## AlInB2Sb4 (P-4m2) and its strain normal to the plane: a scan of biaxial strain in the (110) plane

The strain normal to the plane of AlInB2Sb4 (P-4m2) is calculated at several values of biaxial strain in the (110) plane with PET-OMat-S in UPET, until it reaches 2.3 % to within 0.2 %. Runs can be carried out at -2, -1, +1 and +2 %, and nowhere in between.

The search begins at +1 %, which gives −1.1 %. At this stage the result is too low. It is known that a crystal that is stretched in a plane usually gets thinner across it, so the search moved to −1 %, which gave 1.1 %. On a linear estimate from the two latest runs, the target lies near −2.1 %. The nearest setting is −2 %, giving 2.2 %. The result is within the tolerance, and no further runs are needed.